Among 17 films with (11-20) faces, I want one whose work function is 3.992 eV, within 0.060 eV. I run PBEsol in GPAW 26.7.0, one candidate after another. Known mean nearest-neighbour distances of the candidates, from earlier calculations:

| candidate | crystal structure | film | mean nearest-neighbour distance (Å) |
|---|---|---|---|
| SrMn2As2(11-20) | P-3m1 | 5.9 Å | 2.50 |
| Ba2Ag2CS(11-20) | P-6m2 | 6.4 Å | 2.56 |
| Al5Ga2Cu7(11-20) | – | 10 Å, Ga at the surface | 2.48 |
| SrAlGa(11-20) | P-6m2 | 6.6 Å | 2.81 |
| Be2GaCo4Ge(11-20) | R-3m | 5.8 Å | 2.31 |
| ScSe(11-20) | NiAs type | 3.7 Å | 2.61 |
| Bi(11-20) | R-3m | 9.1 Å | 3.03 |
| Si3Ge3C2(11-20) | P3m1 | 8.4 Å | 2.06 |
| TaInSe2(11-20) | P-6m2 | 6.8 Å | 2.62 |
| CuAuSnBi(11-20) | P3m1 | 8.7 Å | 2.66 |
| TaSiC2(11-20) | R3m | 4.8 Å | 1.89 |
| CoCu(11-20) | R-3m | 8.6 Å | 2.39 |
| Al3NiCu(11-20) | P3m1 | 6.1 Å | 2.41 |
| WN(11-20) | WC type | 10.0 Å | 2.13 |
| CoNi(11-20) | R-3m | 4.9 Å | 2.37 |
| TaSi2C3(11-20) | P3m1 | 5.6 Å | 1.77 |
| HfNiSi4(11-20) | R-3m | 7.3 Å | 2.34 |

Earlier results for films with (11-20) faces show that those with a larger mean nearest-neighbour distance mostly have a smaller work function. I use this to choose candidates.

First candidate: HfNiSi4(11-20). Result: 4.569 eV.

The result is above the target, so the next pick has a larger mean nearest-neighbour distance. That is CuAuSnBi(11-20), with 2.66 Å, and it gives 4.443 eV.

Too high. Moving to a larger mean nearest-neighbour distance, the next choice is Bi(11-20) (3.03 Å), which yields 4.025 eV.

That is the crystal sought. I needed three runs to find it.